## Setting the volume per atom of Si (diamond) by share of Si replaced by Ge

We looked for the share of Si replaced by Ge that brings the volume per atom of Si (diamond) to 22.3 Å³ (tolerance 0.1 Å³), calculating with Tersoff in LAMMPS. Only 0, 25, 62.5, 87.5 and 100 % can be used as settings for the runs.

Starting at 25 %, we obtain 20.6 Å³. The value lies below the target, so a second point at 62.5 % was calculated to fix the direction. It gives 21.6 Å³. From the last two runs, a linear estimate gives roughly 89 %. The run at 87.5 %, the closest available, yields 22.3 Å³. That is within the tolerance of the target, so the search stops here.

For reference, the table below gives every run in the order it was made.

| share replaced (%) | volume per atom (Å³) |
|---|---|
| 25 | 20.6 |
| 62.5 | 21.6 |
| 87.5 | 22.3 |